Which strain along [11-20] under uniaxial stress brings the density of SiGe (P6_3/mmc) to 3.90 g/cm³, within 0.01 g/cm³, can be answered with Tersoff calculations in LAMMPS 22 Jul 2025, and that is what was done here. Runs are only possible at -2.4, -1.2, 0, +1.2 and +2.4 %, so the answer has to come from one of those settings.

The first run, at 0 %, gives 3.93 g/cm³.

At this point the result is too high. We know that stretching a crystal usually lowers its density, so the search moves to +1.2 %, and that run gives 3.90 g/cm³.

The result is within the tolerance, which ends the search after two runs.